Screening crystals of space group Immm that contain oxygen for a chosen shear modulus

The search covers 14 crystals of space group Immm that contain oxygen, looking for a shear modulus of 53.45 GPa within 3.00 GPa. I calculated the shear modulus for one candidate at a time, with PBEsol in the unnamed plane-wave code. Earlier calculations give the volume per atom for every candidate, listed here:

```
candidate    volume per atom (Å³)
SiGe3Sn4O16                10.560
Y2TaP3O                    19.293
Mg2NiO3                     9.136
Hf3TiO8                    11.935
La2TaN3O                   14.578
Y2TaAs3O                   20.745
Ir3RuO8                    10.451
Sr2CuO3                    14.181
IrW3O8                     11.006
Si3SnO8                     8.924
Mg2VO3                      9.346
TiIr2WO8                   10.722
Lu2WMoO8                   12.462
Li2PtO2                    10.375
```

Among crystals of space group Immm that contain oxygen, a larger volume per atom has mostly gone with a lower shear modulus in earlier results. I used that to guide the choice.

Starting with IrW3O8, the calculated shear modulus is 102.16 GPa. That is too high, so the next candidate should have a larger volume per atom: La2TaN3O, with a volume per atom of 14.578 Å³. It gives 96.04 GPa. Too high, so the next choice is a crystal whose volume per atom is larger. That is Y2TaP3O, at 19.293 Å³, and it comes out at 48.46 GPa. So the search ends here with no hit. It is worth seeing how that conclusion is reached. The results and the guiding rule together say the wanted crystal should have a volume per atom between 14.578 Å³ and 19.293 Å³, and when I checked the candidates we had not run yet, none of them fell between those values. The closest result was Y2TaP3O's, at 48.46 GPa.